We ask what biaxial strain in the (100) plane brings the volume per atom of ZnCdHg2S4 (Amm2) to 24.355 Å³, allowing a deviation of 0.060 Å³. The answer is sought through calculations with PBEsol in VASP. Runs are possible at no settings other than 0, +1.5, +3 and +4.5 %, so the question can be answered only to within the spacing of this set.

We begin at 0 %, where the calculation gives 23.635 Å³. It is known that stretching a crystal usually gives it more volume. With the current value too low, this fixes the side on which the search must continue, and the run with +3 % returned 24.366 Å³. The value is within the tolerance, so the search stops at this point.